The goal is a mean nearest-neighbour distance of 1.923 Å for HfWO5 (Pmn2_1), within 0.001 Å. We vary the biaxial strain in the (010) plane and calculate each setting with PET-OMat-S in UPET. We pick the answer from -1, -0.5, 0 and +0.5 %, because those are the only settings we can run.

We begin with −0.5 %, which gives 1.918 Å.

The current value is too low. Physics tells us that stretching a crystal usually moves its atoms apart. On that basis we pick +0.5 % next and get 1.929 Å.

A straight line through the last two points meets the target at roughly −0.05 %. At 0 %, the nearest setting, we get 1.923 Å.

This meets the target of 1.923 Å within the tolerance, which ends the search after three runs.